Controlling the band gap of SiBi12O20 (I23) through the pressure

The aim was to find the pressure at which the band gap of SiBi12O20 (I23) reached 3.46 eV within 0.01 eV. This was determined from HSE06@PBE calculations in GPAW. The geometries used here were taken from earlier relaxations with PBEsol. The grid of settings comprised 0, 3, 6 and 9 GPa only.

A first calculation was made at 0 GPa and gave 3.59 eV.

Since the result from the extreme setting used first was too high, all remaining candidates lay on one side of it. The run with 6 GPa followed and yielded 3.48 eV.

The value had moved towards the target without reaching it, so the search continued in the same direction at 9 GPa, giving 3.46 eV.

The value was within the tolerance, and the search was complete after three runs.

Each calculation reported in this section appears in the table below, in the order in which it was run.

| pressure (GPa) | band gap (eV) |
|---|---|
| 0 | 3.59 |
| 6 | 3.48 |
| 9 | 3.46 |